Question: at which share of As replaced by Sb does the lattice parameter c of Al2AsP (Pm) reach 9.8254 Å, within 0.0200 Å? We answer it with calculations using PET-MAD-S 1.6 in UPET. The available settings are 0, 33.3, 66.7 and 100 %. There are no runs at any other setting.

We start at 66.7 %. That gives 9.9514 Å. That is too high, and one run does not tell us which way to go. So a second run at 33.3 %: it gives 9.8151 Å. Inside the tolerance. The search finishes after two runs. Interpolated between the runs, the setting for exactly 9.8254 Å is about 35.8 %.